At which pressure does NaCNO (R3m) reach a minimum direct gap of 8.17 eV, within 0.01 eV? Runs with GLLB-SC in GPAW answer this. Before this step, each structure was relaxed with PBEsol. The available settings are 0, 4, 8 and 12 GPa, and no others can be run.

At 4 GPa the result is 8.25 eV.
Result too high, direction unknown. At 8 GPa: 8.17 eV.
This result is close enough to 8.17 eV, and the search ends.